This memo describes a search for the biaxial strain in the (110) plane at which Al2NiRu (P4/mmm) has a volume per atom of 12.98 Å³, with a tolerance of 0.04 Å³. The calculations use PET-MAD-S 1.6 in UPET 0.3.1. Only the following settings can be evaluated: -2, -1, 0, +1 and +2 %.

The starting point is 0 %. The result there is 12.60 Å³. With the result too low, the next setting is chosen on the side indicated by physics: stretching a crystal usually gives it more volume. The run at +1 % returns 12.79 Å³. A straight line through the last two runs reaches the target at about +2.0 %. The nearest available setting is +2 %, which gives 12.98 Å³. The result is close enough to the target, and the search stops after three runs.